The aim here is to find the share of Cd replaced by Hg at which the mean nearest-neighbour distance of YCd (CsCl type) reaches 3.186 Å within 0.001 Å, using PBEsol calculations in GPAW 26.7.0. Runs are available at 0, 25, 50, 75 and 100 % and at no other settings, which means the setting in question can only be one of these.

The search begins at 50 %, where the result is 3.183 Å. The result falls short of the target, and a second point is needed to tell which way to move. At 0 %, the value is 3.190 Å. Drawing a straight line through the two most recent points puts the target at roughly 29 %, and the run at 25 %, the nearest available setting, yields 3.186 Å. Since the value is within the tolerance, the search ends at this run, having used three runs in total.